Selection of a crystal by minimum direct gap from crystals that contain niobium

Target: a minimum direct gap of 1.812 eV, within 0.040 eV. Candidates: 9 crystals that contain niobium. Method: MS2 in GPAW 26.7.0, one candidate per run. The geometries had been relaxed with PBEsol before the present calculations. For each candidate, the mean atomic mass is known in advance. The table lists it.

| candidate | structure | mean atomic mass (u) |
|---|---|---|
| TaNbCu6Se8 | P-42m | 80.4 |
| NbCu3Te4 | P-43m | 99.2 |
| TaNbCu6Te8 | P-42m | 104.7 |
| TaNbO5 | Pmm2 | 50.6 |
| LaNbO4 | P-4m2 | 49.3 |
| YNbO4 | P-4m2 | 41.0 |
| NbInO4 | Cmmm | 45.3 |
| TaNbSe5 | Pmm2 | 95.5 |
| NbCu3Se4 | P-43m | 74.9 |

Earlier results for crystals that contain niobium show that those with a higher mean atomic mass mostly have a smaller minimum direct gap. This guides the choice of candidates.

First, NbCu3Te4 is calculated. Result: 1.444 eV.

This is too low, so the next candidate has a lower mean atomic mass: TaNbCu6Se8, with 80.4 u. It gives 1.804 eV.

This crystal is the one sought, and the search stops after two runs.